Effect of pressure on the maximum atomic spin moment of MnS (wurtzite), with a target value in view

Question: what pressure gives MnS (wurtzite) a maximum atomic spin moment of 4.309 μB, within 0.010 μB? The runs below use r2SCAN as implemented in Quantum ESPRESSO. Before these calculations, all structures were relaxed with PBEsol. The settings I can compute are limited to 0, 1.5, 3, 4.5 and 6 GPa.

Run one, at 4.5 GPa: 4.204 μB.

Too low so far. I probe 3 GPa to see which way the value moves, and obtain 4.238 μB.

The linear estimate from the last two runs is about -0.1 GPa. I run the closest setting, 0 GPa, and get 4.309 μB.

That is within the tolerance, so the search ends here.